The aim was a minimum direct gap of 4.085 eV for ZrTiO4 (I-4m2), within 0.004 eV, by adjusting the strain along [001] under uniaxial stress. All runs were G0W0@PBEsol calculations in VASP 6.6.1. For the geometries, I used structures that had been relaxed with PBE beforehand. Bear in mind that the only settings available for runs are -3, -1.5, 0, +1.5 and +3 %.

At −1.5 %, the starting point, the result was 4.096 eV.

That is above the target. To see which way the value moves, a second run was needed, and at +1.5 % it gave 4.157 eV.

The result got worse rather than better, so I tried the opposite direction with a run at −3 %, which gave 4.087 eV.

That falls within the tolerance, so no further runs were needed.